A search over the share of S replaced by Se for a target longitudinal speed of sound of CaS (rock salt)

I ask at which share of S replaced by Se the longitudinal speed of sound of CaS (rock salt) reaches 6.2 km/s, within 0.1 km/s, and answer this with r2SCAN calculations in VASP. Calculations were feasible at 0, 25, 50, 75 and 100 % and at no other setting.

I start at 0 % and obtain 6.8 km/s.

I began at an extreme of the setting range and obtained a value above the target. That left settings on one side only, and I continued with 25 %, which yielded 6.2 km/s. The result agrees with 6.2 km/s within the tolerance, which concluded the search. In total I made two runs.